Among 8 films that contain selenium, one with an ionisation energy of 5.29 eV, within 0.04 eV, is sought. Each candidate gets its own PBEsol calculation in VASP. Before these runs, all structures were relaxed using LDA. Band gap of each candidate, from earlier calculations:

| candidate | crystal structure | film | band gap (eV) |
|---|---|---|---|
| Hg2TeSe(11-20) | P3m1 | 6.6 Å | 1.1 |
| Ge3Se2O4(101) | – | 7 Å, Se at the surface | 0.7 |
| Zn3Cd2Se2S3(11-20) | R3m | 3.9 Å | 2.5 |
| Cd2TeSe(11-20) | P3m1 | 8.8 Å | 1.6 |
| CdSe(10-10) | – | 11 Å, Se at the surface | 1.2 |
| BiSeI(010) | Pnma | 4.2 Å | 1.8 |
| Cd3TeSe2(10-10) | – | 11 Å, Te at the surface | 0.8 |
| TlSe(101) | I4/mcm | 10.3 Å | 0.5 |

The choice follows earlier results for films that contain selenium: those with a larger band gap mostly have a higher ionisation energy as well.

The search begins with Zn3Cd2Se2S3(11-20), whose ionisation energy is 5.96 eV. Since the value is too high, Cd2TeSe(11-20) is tried next for its smaller band gap of 1.6 eV. It gives 5.54 eV. The last two results give a linear estimate of about 1.1 eV for the band gap. Among the remaining crystals Hg2TeSe(11-20) is closest, at 1.1 eV. It gives 5.27 eV. Close enough to 5.29 eV, so this crystal is the one looked for.